### Which biaxial strain in the (110) plane gives ZrO2 (I4_1/amd) the wanted volume per atom

The task is to find the biaxial strain in the (110) plane that gives ZrO2 (I4_1/amd) a volume per atom of 13.793 Å³ within 0.020 Å³. Each run is an LDA calculation in CP2K 2026.2. Only -3, -2, -1 and 0 % are available as settings for the runs.

The first run is at -2 % and gives 13.685 Å³.

So far the value is too low. The next setting follows from the fact that stretching a crystal usually gives it more volume, which points to -1 %. Its result is 13.788 Å³. That result is within the tolerance of the target, which ends the search.